Here we search 13 crystals that contain indium for a mean nearest-neighbour distance of 2.12 Å, to within 0.05 Å. Each candidate is calculated in turn with WC, using SIESTA.

The table below gives the known mean atomic mass of each candidate.

```json
[
  {"candidate": "InAlSb2 (Cm)", "mean atomic mass (u)": 96.33},
  {"candidate": "HfIn3N4 (Pm-3m)", "mean atomic mass (u)": 72.37},
  {"candidate": "GaInTe2 (I222)", "mean atomic mass (u)": 109.94},
  {"candidate": "InAu2 (P6_3/mmc)", "mean atomic mass (u)": 169.59},
  {"candidate": "In2PTe (Ama2)", "mean atomic mass (u)": 97.05},
  {"candidate": "InBP2 (R3m)", "mean atomic mass (u)": 46.89},
  {"candidate": "Al2Ga3InP6 (P3m1)", "mean atomic mass (u)": 46.98},
  {"candidate": "ScInSi2O7 (C2)", "mean atomic mass (u)": 29.81},
  {"candidate": "GaInAg2Te4 (I-4)", "mean atomic mass (u)": 113.84},
  {"candidate": "InP (zinc blende)", "mean atomic mass (u)": 72.90},
  {"candidate": "GaIn5Sb4AsP (Cm)", "mean atomic mass (u)": 103.06},
  {"candidate": "InBAsP (R3m)", "mean atomic mass (u)": 57.88},
  {"candidate": "ScGaInBN4 (P2/m)", "mean atomic mass (u)": 37.04}
]
```

Previous results for crystals that contain indium point to a simple pattern. Where the mean atomic mass is higher, the mean nearest-neighbour distance is mostly larger as well, and the search follows that.

1. First up is GaInTe2, which gives 2.89 Å.
2. Above target. Next is ScGaInBN4, chosen for its lower mean atomic mass (37.04 u), and it gives 1.71 Å.
3. Joining the last two results with a straight line suggests a mean atomic mass near 62.37 u. Among those left, InBAsP is nearest with 57.88 u. It comes out at 2.16 Å.

This crystal fits the target, and the search ends here.